Which of 11 crystals of space group P-4m2 has a volume per atom of 31.7 Å³, within 0.8 Å³? I calculate the volume per atom with r2SCAN in the unnamed plane-wave code, one candidate at a time. The table below gives the mean atomic mass of each candidate, which is known in advance.

| candidate | mean atomic mass (u) |
|---|---|
| YNbO4 | 40.97 |
| ScAlN2 | 24.99 |
| Cd2TeSe | 107.85 |
| GaIn3Sb2As2 | 100.94 |
| AlInAs2 | 72.91 |
| TaSiC2 | 58.26 |
| ScInN2 | 46.95 |
| HfTiTe4 | 122.79 |
| Al2GaBiSb4 | 102.46 |
| ScGaN2 | 35.67 |
| Si2GeC | 35.20 |

I choose the next candidate using a trend from earlier results: in crystals of space group P-4m2, a higher mean atomic mass mostly comes with a larger volume per atom.

The first candidate is Si2GeC. Its volume per atom comes out as 15.1 Å³. The result lies below the target. Next I take GaIn3Sb2As2, with a higher mean atomic mass of 100.94 u, and obtain 30.3 Å³. If I draw a straight line through the last two results, the target falls at a mean atomic mass of about 106.99 u. The closest remaining candidate is Cd2TeSe, at 107.85 u, and it yields 31.9 Å³. This crystal meets the requirement, so no further candidates need to be checked.